# Tuning the minimum direct gap of HgSnCO (R3m) through the thickness of a film with (11-20) faces

The task was to set the thickness of a film with (11-20) faces so that HgSnCO (R3m) had a minimum direct gap of 0.79 eV, within 0.04 eV. Calculations with WC in SIESTA 5.4.2 answered it. Before these calculations, the structures were relaxed with PBE. The available settings were 3.6, 7.2, 10.9 and 14.5 Å. No others could be used.

We started at 3.6 Å. The result was 0.98 eV. The first run had used the setting at one end of the range. Its result was too high. Only settings on one side were left. The next was 10.9 Å. It gave 0.42 eV. The runs at 3.6 Å and 10.9 Å bracketed the target. The next run was at 7.2 Å, in between. It gave 0.79 eV. That fell within the tolerance. No further run was needed.